At what thickness of a film with (11-20) faces does the ionisation energy of Al2SbAs (R3m) come to 4.906 eV, within 0.010 eV? Calculations with revTPSS in VASP answer this. All calculations start from crystal structures relaxed with LDA. The available settings are limited to 6.2, 10.4, 14.6 and 18.7 Å.

At 10.4 Å, the first calculation yields 5.032 eV.

Too high so far. To see which way the value moves, we make a second run at 14.6 Å, which gives 4.965 eV.

The last step went the right way but not far enough, so we go on to 18.7 Å. It gives 4.905 eV.

The result falls within the tolerance, so the search is finished after three runs.